**Pressure required for a target lattice parameter c in LaTaSe4 (Cmc2_1)**

The aim is to find the pressure at which LaTaSe4 (Cmc2_1) has a lattice parameter c of 7.01 Å, to within 0.01 Å. Calculations were performed with PBE using CP2K. The search is restricted to the computed settings, namely 0, 0.5, 1 and 1.5 GPa.

At 0.5 GPa, the initial calculation yields 7.09 Å. As pressure usually shortens the lattice parameters, and the value obtained so far was too high, the search continued with 1.5 GPa. The result was 7.01 Å. The search therefore ends, having required two runs in total.